Calculations with LDA in GPAW are run on 13 crystals that contain copper in turn. The aim is a minimum optical phonon frequency of 177 cm⁻¹. The tolerance is 5 cm⁻¹. The table below gives the known volume per atom of each candidate. The values are taken from earlier calculations.

```
candidate,structure,volume per atom (Å³)
Al2CuRh,P4/mmm,12.8
CuO,P4_2/mmc,10.4
MgZnCu2,Heusler,12.8
NiCu2Ag,P4/mmm,12.0
Al2CuIr,P4/mmm,12.9
CuBTe2,I-42d,20.4
TiAlCu,I4mm,13.6
Al2CuAg,P-6m2,14.3
CuIr,WC type,12.7
Al2CuRu,P4/mmm,12.7
AlNiCu,Imm2,11.4
AlCuSeS,R3m,19.2
MgCuSn,half-Heusler,18.7
```

The choice of candidates is guided by earlier results for crystals that contain copper. In these, the minimum optical phonon frequency is mostly lower when the volume per atom is larger.

The search begins with MgZnCu2, which gives a minimum optical phonon frequency of 130 cm⁻¹.

This result is too low. The next candidate therefore has a smaller volume per atom. It is CuO, with a volume per atom of 10.4 Å³. Its result is 178 cm⁻¹.

The sought crystal has been found. No further candidates are checked.